### Finding the strain along [001] under uniaxial stress that gives ZrHfO4 (P-4m2) a prescribed transverse strain

The question to be answered is at which strain along [001] under uniaxial stress the transverse strain of ZrHfO4 (P-4m2) reaches 0.07 %, within 0.02 %. It is answered by calculations with PBE in VASP. It is assumed that runs are possible at -1.6, -0.8, +0.8 and +1.6 % and at no other settings.

The search is begun at +0.8 %, where −0.08 % is found. The next setting is fixed by the observation that a crystal that is stretched in one direction usually shrinks across it. As the present value is too low, the run is made at −0.8 %. It gives 0.08 %.

Since this lies within the tolerance, no further run is needed. By interpolation between the runs, a value of exactly 0.07 % is estimated at approximately −0.700 %.